The task is to find the strain along [111] under uniaxial stress that brings the band gap of MgO (rock salt) to 6.46 eV within 0.01 eV. To this end, calculations were performed with HSE06 in Quantum ESPRESSO. The geometries were not relaxed in the present calculations. They had been relaxed earlier with r2SCAN. The available settings are limited to 0, +0.75, +1.5 and +2.25 %, and calculations at intermediate values are not possible.

The initial run was made at 0 % and produced 6.63 eV.

The first run used the setting at one end of the range, and its value came out too high. That leaves only the settings on one side, so +1.5 % is tried next. It gives 6.46 eV. The tolerance is met, and the search is accordingly closed.